The aim here is to find, among 12 crystals of space group R3m, one with a maximum zone-centre phonon frequency without LO shift of 819.0 cm⁻¹ to within 30.0 cm⁻¹. Each candidate gets its own PBEsol calculation in VASP 6.6.1, one after the other.

We already have the bulk modulus for all candidates from earlier work, as follows.

| candidate | bulk modulus (GPa) |
|---|---|
| In5SbP4 | 59 |
| HgCdSe2 | 52 |
| MgSe | 48 |
| AlGaB2N4 | 252 |
| Al2In3P5 | 74 |
| MgGeN2 | 139 |
| CdSnSeS | 66 |
| Ga3In2As2P3 | 70 |
| AgAuI2 | 40 |
| Ga4In3As7 | 61 |
| GePbSeS | 50 |
| GaBAsP | 103 |

Previous calculations on crystals of space group R3m show a pattern: where the bulk modulus is higher, the maximum zone-centre phonon frequency without LO shift is mostly higher as well. This steers our choice.

Starting with CdSnSeS, we get a maximum zone-centre phonon frequency without LO shift of 192.8 cm⁻¹.

Too low. Going to a higher bulk modulus, we tried MgGeN2 (139 GPa) and got 820.2 cm⁻¹.

This crystal meets the target of 819.0 cm⁻¹, which completes the search.